Finding a crystal with a wanted band gap among crystals that contain magnesium

The question here is which of 10 crystals that contain magnesium has a band gap of 1.46 eV, within 0.20 eV. The band gap is calculated one candidate at a time with PBEsol in Quantum ESPRESSO. The following table shows the formation energy of the candidates, which is known from earlier calculations.

| candidate | formation energy (eV/atom) |
|---|---|
| Ca2LiMg2B3N6 (Fmmm) | −1.046 |
| Ca2MgPN (P4/mmm) | −1.015 |
| YMg2PC (P4mm) | −0.468 |
| Mg2Zn5Te6S (R3m) | −0.522 |
| MgZnTe2 (P-4m2) | −0.586 |
| Mg2BeB2O6 (Pnn2) | −2.564 |
| MgZn2CdO4 (Ima2) | −1.606 |
| K2MgCl2F2 (I4/mmm) | −2.460 |
| MgCd3Hg3Te7 (R3m) | −0.323 |
| MgCd2S3 (I-4m2) | −0.892 |

For crystals that contain magnesium, previous calculations suggest that a higher formation energy usually goes together with a smaller value of the band gap. The search made use of this trend.

Starting with K2MgCl2F2, the band gap comes out as 5.05 eV. The result lies above the target, so Ca2LiMg2B3N6 is tried next, as its formation energy is higher (−1.046 eV/atom). It gives 1.96 eV. A straight line through the two latest results points to a formation energy near −0.817 eV/atom. The remaining candidate closest to this is MgCd2S3 (−0.892 eV/atom). The calculation yields 1.61 eV. This is within the tolerance of the target, so this crystal is the one that was looked for.